The aim is to identify, among 12 crystals that contain niobium, a crystal with a density of 11.4 g/cm³ within 0.2 g/cm³, calculating the density of one candidate after another with PET-MAD-S 1.6 in UPET 0.3.1.

The following table lists the candidates with the mean atomic mass of each, taken as known.

```
candidate          mean atomic mass (u)
HfNbSi2C4 (P3m1)                   47.0
KLaHfNbO6 (F-43m)                  54.5
HfNb3N4 (Pmm2)                     64.2
Hf3Nb3CN5 (P2/m)                   74.7
TaNbAsN (Cm)                       90.7
Ti3NbN4 (P4/mmm)                   36.6
HfNb2N3 (C2/m)                     67.7
HfTaNb2N4 (P-6m2)                  75.2
TiNb (Pmm2)                        70.4
ZrNb2N3 (Amm2)                     53.2
Zr4HfNbN6 (Cm)                     60.0
NbSi3Ge2C2 (P3m1)                  43.3
```

Earlier results for crystals that contain niobium show that those with a higher mean atomic mass mostly have a higher density, and this guides the choice of candidates.

The crystal Hf3Nb3CN5 comes first, and its density turns out to be 10.9 g/cm³.

Since the result lies below the target, the next candidate should have a higher mean atomic mass. The crystal HfTaNb2N4, with 75.2 u, gives 11.5 g/cm³.

The value is close enough to the target of 11.4 g/cm³, so the search ends with this crystal.